The question considered here is which biaxial strain in the (0001) plane brings the density of Zn2TeS (P3m1) to 5.05 g/cm³, to within 0.01 g/cm³. It is answered by calculations in GPAW with PBE. Runs were possible at -3, -2, -1 and 0 % only, and the discussion below is confined to these settings.

As a starting point, the calculation at -1 % gives 4.98 g/cm³. At -3 %, the calculation gives 5.13 g/cm³. This setting was selected because the preceding value was too low and because stretching a crystal usually lowers its density. From the last two runs, a linear estimate gives about -1.9 %. Of the available settings, -2 % lies closest, and it yields 5.05 g/cm³. With this result, the target of 5.05 g/cm³ is met within the tolerance, and the search concludes after three runs.